For Nb2O5 (Cmmm), we look for the strain along [100] under uniaxial stress that gives a volume per atom of 14.44 Å³ (within 0.01 Å³). Calculations with SevenNet-l3i5 in SevenNet will tell us. Our choice is limited to -2.4, -1.2, 0, +1.2 and +2.4 %. Any other setting is outside what we can compute.

The first run is at −1.2 %. It gives 14.38 Å³. Physics tells us that stretching a crystal usually gives it more volume. The value is too low, so we step to +1.2 %. The result is 14.50 Å³. A linear estimate from the last two runs puts the target near 0.0 %. We take the closest setting we have, 0 %. The result is 14.44 Å³. That meets the tolerance. No further runs are needed.